Which pressure gives Li (bcc) a lattice parameter a of 3.20 Å, within 0.01 Å? Each run is a PBE calculation in SIESTA. The available settings are 0, 1, 2 and 4 GPa, and no runs can be made at other values.

Starting at 0 GPa, the result is 3.41 Å. So far the result is too high. Because pressure usually shortens the lattice parameters, the search moves to 1 GPa. The result there is 3.34 Å.

Not far enough yet. 2 GPa, further on, yields 3.28 Å. On a straight line through the last two runs, the target falls at about 3.3 GPa. The run at 4 GPa, closest to that, gives 3.20 Å. That lies close enough to the target of 3.20 Å, and the search stops here after four runs.

The full set of runs follows, in order of execution.

| pressure (GPa) | a (Å) |
|---|---|
| 0 | 3.41 |
| 1 | 3.34 |
| 2 | 3.28 |
| 4 | 3.20 |